The aim is the strain along [0001] under uniaxial stress at which Nb2Mo2CN3 (P3m1) has a uniaxial stress of 13.00 GPa, to within 1.00 GPa. Calculations use r2SCAN in VASP. The choice is limited to -2.4, -1.2, +1.2 and +2.4 %, since calculations are possible at these settings and at no others.

The first run, at -1.2 %, gives -6.86 GPa. It is known that more stretching needs more tensile stress. Because the current value is too low, the next run used +2.4 % and obtained 13.49 GPa. Since the result is within the tolerance, the search ends. An exact 13.00 GPa would lie at roughly +2.31 %, interpolating between the runs.